Which of 13 crystals that contain tin has a maximum zone-centre phonon frequency without LO shift of 435.06 cm⁻¹, within 30.00 cm⁻¹? The maximum zone-centre phonon frequency without LO shift is calculated with MACE-MPA-0 in MACE 0.3.16, one candidate at a time. Earlier calculations provide the volume per atom for all candidates, as shown here.

<table>
<tr><th>candidate</th><th>structure</th><th>volume per atom (Å³)</th></tr>
<tr><td>NiCuPdSn</td><td>Pmn2_1</td><td>14.543</td></tr>
<tr><td>RbSn2As3O12</td><td>R-3</td><td>15.460</td></tr>
<tr><td>SnC3O8</td><td>C2</td><td>9.896</td></tr>
<tr><td>CuAu3Sn4</td><td>C2/m</td><td>22.753</td></tr>
<tr><td>Si3Ge5Sn2</td><td>I-4m2</td><td>24.314</td></tr>
<tr><td>SiSnS4</td><td>P2</td><td>25.935</td></tr>
<tr><td>CdSnPb2Se4</td><td>R3m</td><td>27.813</td></tr>
<tr><td>ZnSn3O4</td><td>P4/mmm</td><td>18.254</td></tr>
<tr><td>Zr2Hf2SnO10</td><td>R-3m</td><td>11.156</td></tr>
<tr><td>LiTlSnAs2</td><td>P-4m2</td><td>31.160</td></tr>
<tr><td>Sc2SnPbO6</td><td>Pmn2_1</td><td>12.971</td></tr>
<tr><td>CuRh2Sn</td><td>Heusler</td><td>15.056</td></tr>
<tr><td>SiSn</td><td>wurtzite</td><td>27.373</td></tr>
</table>

Earlier results for crystals that contain tin show that those with a larger volume per atom mostly have a lower maximum zone-centre phonon frequency without LO shift. This trend guides the choice of candidates, and it applies only to crystals that contain tin.

The search begins with SnC3O8, whose maximum zone-centre phonon frequency without LO shift comes out at 1131.59 cm⁻¹. The result exceeds the target. Next is SiSnS4, whose volume per atom is larger at 25.935 Å³, and it gives 453.22 cm⁻¹. The value lies within the tolerance, so this crystal is the answer to the search.